### The ionisation energy of SnF4 (I4/mmm) as a function of number of layers: locating the target

This part of the work searches over number of layers for SnF4 (I4/mmm) until its ionisation energy matches 11.207 eV to within 0.005 eV, using r2SCAN+D3(BJ) calculations in the unnamed plane-wave code. We can carry out the calculations at 1, 2, 3 and 4 layers, and at no other settings.

The first run, at 4 layers, gives 11.303 eV.

A value that is too high from the very end of the range narrows things down to one side. Our next run therefore used 2 layers, and it returned 11.301 eV.

We are heading the right way and need to go further, so the next run is at 1 layer. It comes out at 11.210 eV.

That result falls inside the tolerance, which completes the search.